## Finding which of the crystals that contain lead reach a wanted effective electron mass

An effective electron mass of 0.322 mₑ, within 0.020 mₑ, is the target. The 8 candidates are crystals that contain lead, and each is calculated individually with LDA in GPAW. Each crystal structure had first been relaxed using r2SCAN.

Earlier calculations provide the minimum direct gap of the candidates. The following table summarises them.

| candidate | structure | minimum direct gap (eV) |
|---|---|---|
| MgPbTeSe | R3m | 0.8 |
| ZnPb3Se2S2 | Cm | 1.3 |
| HfTiPb2O6 | Fm-3m | 2.4 |
| Sr2HfPbO6 | P4/mmm | 1.3 |
| CdPbSeS | Pmm2 | 1.2 |
| SrTi2PbO6 | P4/mmm | 2.0 |
| HgPb3Se2S2 | Cm | 1.1 |
| ZrTiPb2O6 | P4/mmm | 2.2 |

Among crystals that contain lead, a larger minimum direct gap mostly goes with a larger effective electron mass, as earlier results show. The search uses this to choose the next candidate. The first candidate, SrTi2PbO6, gives 0.610 mₑ. Since the result is too high, HgPb3Se2S2 is chosen next for its smaller minimum direct gap of 1.1 eV. It yields 0.283 mₑ. A straight line through the last two points indicates a minimum direct gap of about 1.2 eV, and CdPbSeS, whose minimum direct gap of 1.2 eV is the nearest among the rest, returns 0.313 mₑ. This crystal is therefore the one that was sought.